Goal: find the biaxial strain in the (001) plane at which the mean nearest-neighbour distance of CuAu (P4/mmm) reaches 2.691 Å, within 0.001 Å. Calculations with EAM in LAMMPS answer this. Runs are possible only at 0, +0.5, +1 and +1.5 %.

A first calculation at 0 % yields 2.708 Å. Since the first run was at the end of the range and already came out too high, the search can move in one direction only. +0.5 % gives 2.703 Å.

By a straight line through the last two points, the target lies at about +1.70 %. The run at +1.5 %, the closest setting available, gives 2.692 Å. Target reached within the tolerance after three runs, so no further runs are needed.